At which share of Al replaced by Hg does the lattice parameter c of Al5CuMo2 (P4/mmm) come to 8.30 Å, within 0.02 Å? PET-OMat-S calculations in UPET 0.3.1 were used to find out. The available runs covered 0, 5, 10 and 20 %, and nothing in between or beyond.

Run one was done at 5 % and gave 8.37 Å. Too high. A further run at 10 % was made to establish the direction and returned 8.44 Å. The last two runs, joined by a straight line, indicated about 0.0 %. At 0 %, the closest available, the result was 8.29 Å. This satisfied the target value, 8.30 Å, within the tolerance. The search was stopped after three runs.